### Adjusting the share of Hg replaced by Be to set the density of HgS (zinc blende)

To determine at which share of Hg replaced by Be the density of HgS (zinc blende) comes to 7.5 g/cm³ (within 0.2 g/cm³), we performed a series of PBEsol calculations with VASP. Runs can be carried out only at 0, 25, 50, 75 and 100 %, with no intermediate settings.

A first calculation at 75 % gives a value of 4.4 g/cm³.

This is too low, and since a single run does not show which direction to take, a second run was made at 25 %, giving 7.0 g/cm³.

This moves toward the target without reaching it, and the next run, further on at 0 %, yields 7.6 g/cm³.

The value is within the tolerance, which ends the search.